Tuning the mean nearest-neighbour distance of CoNiMoSi3 (R3m) through the biaxial strain in the (0001) plane

The task is to find the biaxial strain in the (0001) plane at which CoNiMoSi3 (R3m) has a mean nearest-neighbour distance of 2.326 Å, to within 0.002 Å, using calculations with PBEsol in GPAW. Keep in mind that runs are available only at -0.8, 0, +0.8 and +1.6 %, so the answer has to be one of these values.

We begin with a run at −0.8 %, which gives 2.320 Å. Our current result is too low, and we know that stretching a crystal usually moves its atoms apart. This tells us which side of the range to search, and the next run, with 0 %, gives 2.331 Å. No available setting meets the target of 2.326 Å. It lies between the results for the neighbouring settings −0.8 % and 0 %, yet both miss it by more than the tolerance allows. Of these, 0 % comes closest with 2.331 Å, while linear interpolation between them places the target at roughly −0.36 %.